Search among films with (100) faces for a target ionisation energy

To identify which of 10 films with (100) faces had an ionisation energy of 4.7 eV within 0.1 eV, the candidates were calculated individually with PBEsol in VASP. Previously calculated values of the band gap for the candidates were as follows.

| candidate | crystal structure | film | band gap (eV) |
|---|---|---|---|
| Na2MgCl4(100) | Pbam | 6.9 Å | 4.1 |
| Si3Ge2Sn(100) | Imm2 | 8.0 Å, H-capped | 0.8 |
| Ga3As2P(100) | Pmn2_1 | 5.9 Å | 0.2 |
| Mg4HgTe5(100) | I-4 | 5.1 Å | 1.9 |
| Ag2Se(100) | Cmcm | 6.9 Å | 1.1 |
| Al2InP3(100) | Imm2 | 4.0 Å | 2.1 |
| Sc2Al2InN5(100) | C2/m | 17.6 Å | 0.5 |
| Si9C(100) | Imm2 | 3.7 Å | 0.7 |
| KMnCuS2(100) | I-4m2 | 7.8 Å | 0.3 |
| Ga2InSb3(100) | I-4m2 | 8.8 Å | 0.5 |

Earlier work on films with (100) faces had shown a general tendency for a larger band gap to accompany a higher ionisation energy, and the search followed this tendency.

1. Si3Ge2Sn(100) was calculated first, and its ionisation energy was found to be 4.4 eV.
2. The value lay below the target, so the search moved to a larger band gap. For Mg4HgTe5(100), with 1.9 eV, the calculation gave 5.6 eV.
3. A straight line through the last two results put the target at a band gap of about 1.1 eV. Of the candidates left, Ag2Se(100) came nearest, at 1.1 eV, and it gave 5.2 eV.

The search, which comprised three runs in total, did not produce the wanted crystal. Its guiding rule and the results obtained up to that point required a band gap from 0.8 eV to 1.1 eV, and no remaining candidate met this condition. The nearest result, 4.4 eV, belonged to Si3Ge2Sn(100).